# Adjustment of the biaxial strain in the (001) plane for a chosen density of ZrTiH4 (C2/m)

The question here is at which biaxial strain in the (001) plane the density of ZrTiH4 (C2/m) reaches 5.014 g/cm³, within 0.005 g/cm³. I answered it with PBEsol calculations in SIESTA 5.4.2. I could run the calculations only at the following settings: -3, -2, -1 and 0 %.

A first run at 0 % resulted in 4.950 g/cm³. It is known that stretching a crystal usually lowers its density. Because the current value was too low, this pointed to -1 % as the next setting, and the run there gave 4.986 g/cm³.

According to a linear estimate, the target lies at about -1.8 %. The run at -2 %, as close to this as the settings allow, gave 5.012 g/cm³. This falls within the tolerance, and the search was complete.